In this part I wanted to find out which of 10 crystals of space group I4/mmm has a longitudinal speed of sound of 7.802 km/s, within 0.100 km/s. I calculated the longitudinal speed of sound for one candidate at a time with PBEsol in VASP 6.6.1. The table below lists the mean atomic mass of each candidate, which was already known.

| candidate | mean atomic mass (u) |
|---|---|
| YRu2Ge2 | 87 |
| Hf2NbC3 | 81 |
| Zr2N2O | 45 |
| TaSi2 | 79 |
| Ti2N2O | 28 |
| YSc2InN4 | 44 |
| Hf2N2O | 80 |
| Zr2HfCN2 | 67 |
| Pb3SeS2 | 127 |
| Sc4InN5 | 36 |

I chose the next candidate based on earlier results for crystals of space group I4/mmm, where a higher mean atomic mass usually comes with a lower longitudinal speed of sound. For YRu2Ge2, the first candidate, I got a longitudinal speed of sound of 5.258 km/s. This was too low, so I chose a crystal with a lower mean atomic mass next: YSc2InN4, whose mean atomic mass is 44 u. It gave 7.760 km/s. That meets the target of 7.802 km/s within the tolerance, so this is the crystal I wanted, found after two runs.